We look for the biaxial strain in the (001) plane at which AlGa2As3 (I-4m2) has a band gap of 0.9 eV, within 0.1 eV, and run G0W0@PBE calculations in VASP to find it. All structures come from a prior relaxation with PBE. We pick the answer from 0, +1, +2 and +3 %, because those are the only settings we can run.

The first run, at 0 %, gives 1.4 eV.

Our first run sits at an extreme setting, and its value comes out too high. Only settings on one side remain, so we try +1 % next, which gives 1.2 eV.

The direction is right but the step falls short. A run at +3 % gives 0.9 eV.

With this result inside the tolerance, the search is complete.

The following table collects the runs described above in the order in which they were carried out.

| strain (%) | band gap (eV) |
|---|---|
| 0 | 1.4 |
| 1 | 1.2 |
| 3 | 0.9 |